Adjustment of strain along [100] under uniaxial stress to reach a specified band gap for SrHfAl2O6 (Imm2)

The strain along [100] under uniaxial stress at which the band gap of SrHfAl2O6 (Imm2) reaches 3.932 eV, within 0.006 eV, is determined from LDA calculations performed with SIESTA. The geometries used here were obtained from an earlier relaxation with PBE. The search was confined to the discrete settings -4.5, -3, -1.5 and 0 %.

The first run, at -1.5 %, gives 3.920 eV. Being too low, this value is followed by a second run at 0 %, which is needed to determine the direction of change and gives 3.879 eV.

The last step went in the wrong direction, so -4.5 %, on the other side, is tried next, giving 3.969 eV. A straight line through the last two runs reaches the target at about -2.7 %. The nearest available setting, -3 %, gives 3.952 eV. No setting meets the tolerance. The neighbouring settings -3 % and -1.5 % give results either side of the target of 3.932 eV, but neither lies close enough. The nearer is -1.5 %, with 3.920 eV, and a straight line between the two results reaches 3.932 eV at about -2.1 %.